## Screening crystals of four elements for a chosen effective hole mass

Goal: find, among 11 crystals of four elements, one with an effective hole mass of 1.057 mₑ (±0.030 mₑ). Each candidate is calculated in turn with PBEsol in Quantum ESPRESSO.

The band gap of every candidate is already known from previous calculations:

```
candidate   structure  band gap (eV)
Al5GaSb2P4         Cm          0.604
MgAg2SiTe4        I-4          0.805
Ca12AsP3N4         Pm          1.071
Sc2AlIn3N6       Pmm2          0.915
La2YAl3O9        Cmmm          3.199
AlGa3SbP3         R3m          0.438
SiGeAs2O         P2_1          0.630
Mg6Te4SeS        C2/m          0.365
Y2Sc3InN6          Cm          0.625
Ga5SbAs2P2         Cm          0.489
CdHgW2O8           P2          2.248
```

Going by past results for crystals of four elements, those with a larger band gap mostly show a larger effective hole mass, and the candidate is chosen accordingly. I started with Ga5SbAs2P2. Its effective hole mass comes out as 0.104 mₑ. As the value fell short of the target, CdHgW2O8, whose band gap is larger at 2.248 eV, was calculated next and gave 1.070 mₑ. It matches 1.057 mₑ, which ends the search after two runs.